I want to find the strain along [100] under uniaxial stress at which ZnCdW2O8 (P2) has a volume per atom of 12.266 Å³, to within 0.008 Å³. The runs use PBE in VASP. For reference, the settings that can be run are -1.6, -0.8, 0, +0.8 and +1.6 %. Values in between cannot be computed directly.

At 0 % the result is 12.339 Å³. So far the result is too high. It is known that stretching a crystal usually gives it more volume. That points to −0.8 % as the next setting, and it gives 12.299 Å³. A linear estimate from the last two points puts the target near −1.46 %. I run at −1.6 %, the closest setting, and get 12.262 Å³. This lies within the tolerance of the target, so the search ends here.